The effective hole mass across crystals that contain aluminium: finding a match

Here the question is which crystal among 11 crystals that contain aluminium reaches an effective hole mass of 0.22 mₑ, within 0.01 mₑ. We calculate the effective hole mass candidate by candidate with PBE+D3(BJ) in SIESTA.

Earlier calculations already give the minimum direct gap for each candidate, as listed in the following table.

| candidate | minimum direct gap (eV) |
|---|---|
| AlGa2As3 (R3) | 0.7 |
| Al2Ga2As3P (Cm) | 1.1 |
| AlGa2P2N (Imm2) | 0.5 |
| Al7SbAs2P4 (Cm) | 0.7 |
| GaAlN2 (R3m) | 2.7 |
| Al4In3As4P3 (R3m) | 1.0 |
| Al2AsP (R3m) | 2.3 |
| GaAlP2 (R3m) | 1.9 |
| AlIn7P8 (P-42m) | 1.0 |
| Al2Ga2InSb5 (Imm2) | 0.4 |
| Al8As3P5 (Pm) | 1.8 |

Among crystals that contain aluminium, earlier results show that the effective hole mass is mostly larger when the minimum direct gap is larger, which gives us a sensible order in which to test the candidates.

We start with Al7SbAs2P4, whose effective hole mass comes out as 0.35 mₑ. The result lies above the target. Following the rule of thumb, we pick a crystal whose minimum direct gap is smaller, namely Al2Ga2InSb5 (0.4 eV), and obtain 0.07 mₑ. Because the value is below the target, we look for a larger minimum direct gap and take AlGa2P2N (0.5 eV). Its result is 0.23 mₑ. The search among the crystals is complete, since this one meets the target of 0.22 mₑ.